# The pressure at which NbCo2 (P6_3/mmc) reaches a chosen volume per atom

At which pressure does NbCo2 (P6_3/mmc) have a volume per atom of 11.705 Å³, within 0.070 Å³? To find out, we run r2SCAN calculations in VASP 6.6.1 at several settings. Calculations are available only at 0, 5, 10 and 20 GPa, so the answer has to be chosen from among these settings.

Starting at 10 GPa, the result is 11.928 Å³. We know that pressure lowers the volume per atom. With the value so far too high, this tells us to continue with 20 GPa, and that run yields 11.559 Å³. No available setting meets the tolerance. The settings 10 GPa and 20 GPa are neighbours and their results bracket 11.705 Å³, but both miss it by too much. The best we can offer is 20 GPa, which gives 11.559 Å³, while linear interpolation between the two places the target at roughly 16.0 GPa.